We look for a volume per atom of 22.18 Å³, within 1.00 Å³, among 14 crystals that contain sodium. One crystal is calculated at a time. The method is PBEsol, and the program is GPAW. The table below gives the known mean atomic mass of every candidate.

```
candidate  structure  mean atomic mass (u)
NaYSO           Pmm2                    40
Cs2NaI3        P-3m1                   112
RbNa3          Fm-3m                    39
NaNbO3           R-3                    33
NaCu4Bi2        R-3m                    99
NaTlI2        P4/mmm                   120
Na2SO4          Cmcm                    20
NaMoO2          R-3m                    38
Na6BiAs       P4/mmm                    53
Na2MoO4       spinel                    29
NaLiGe2         Imm2                    44
NaLiSe        P4/nmm                    36
NaMoF6         Fm-3m                    29
NaLiY2Se4         Cm                    65
```

Earlier results for crystals that contain sodium show a trend. Those with a higher mean atomic mass mostly have a larger volume per atom. This trend guides the choice of candidates.

1. Candidate one is Na2SO4. Its calculated volume per atom is 12.54 Å³.
2. The value is too low. The next crystal, NaLiGe2, has a higher mean atomic mass of 44 u. The result is 25.72 Å³.
3. A straight line through the last two results puts the target at a mean atomic mass of about 38 u. Of the crystals left, NaMoO2 comes nearest, with 38 u. It gives 10.22 Å³.
4. The value falls short of the target. The search moves to a higher mean atomic mass. NaYSO has 40 u and gives 22.32 Å³.

The search is complete after four runs. This crystal meets the target.